The target is a density of 5.27 g/cm³, within 0.10 g/cm³. The candidates are 12 crystals of three elements. They are calculated one after the other with PET-OMat-S+D3(BJ) in UPET 0.3.1.

For guidance, here is the known mean atomic mass of each candidate:

```
candidate,structure,mean atomic mass (u)
Al4GaAs5,Imm2,55.2
AlB7N8,P-6m2,13.4
SrZrO3,cubic perovskite,45.4
InAlSb2,P-4m2,96.3
B5SbN6,Amm2,21.7
GaAlN2,P-4m2,31.2
Zn5TeSe4,I-4m2,77.0
CdSiBi2,I-42d,139.6
TiSnS4,Imma,49.1
MgPbP2,I-42d,73.4
Sc3In2N5,Immm,43.5
CsHgBr3,P6_3mc,114.6
```

We rely on a trend seen in crystals of three elements. There, the density is mostly higher when the mean atomic mass is higher. The trend applies only to crystals of three elements.

1. Al4GaAs5 is calculated first and gives 4.02 g/cm³.
2. The value falls short. A higher mean atomic mass should help, so InAlSb2 (96.3 u) is next. It gives 5.01 g/cm³.
3. A linear estimate from the last two results points to a mean atomic mass of about 107.1 u. The closest candidate left is CsHgBr3, with 114.6 u. Its result is 5.36 g/cm³.

This is within the tolerance. The search is complete.